The task is to find which of 12 crystals of space group Pm-3m that contain nitrogen has an elastic constant C12 of 101 GPa, within 3 GPa. We calculate the elastic constant C12 one candidate at a time with PET-MAD-S 1.6 in UPET 0.3.1.

Earlier calculations supply the mean nearest-neighbour distance for every candidate. The table collects these values.

| candidate | mean nearest-neighbour distance (Å) |
|---|---|
| Ga3InN4 | 2.17 |
| Sc4CN3 | 2.26 |
| Y3ZnN | 2.58 |
| Zr4CN3 | 2.31 |
| Ti4C3N | 2.16 |
| Hf4C3N | 2.31 |
| Ca3NF3 | 2.40 |
| In4CN3 | 2.34 |
| Y3InN4 | 2.42 |
| Hf3CdN4 | 2.28 |
| Ti4BN3 | 2.15 |
| MgHf3N4 | 2.24 |

Earlier results show a trend within crystals of space group Pm-3m that contain nitrogen. A larger mean nearest-neighbour distance mostly comes with a lower elastic constant C12, which points to the next candidate. We start with Ga3InN4, which gives 180 GPa. To bring the value down, we pick a crystal with a larger mean nearest-neighbour distance, Y3InN4 at 2.42 Å. It gives 83 GPa. The linear estimate from the last two results points to a mean nearest-neighbour distance near 2.37 Å. We take Ca3NF3 (2.40 Å), the nearest of those left, and get 31 GPa. Contrary to the guiding rule, Ca3NF3 lands further from the target. The mean nearest-neighbour distance does not decide the outcome alone, and we go on. To raise the value, we pick a crystal with a smaller mean nearest-neighbour distance, MgHf3N4 at 2.24 Å. It gives 99 GPa. That value meets the target, which identifies this crystal and ends the search.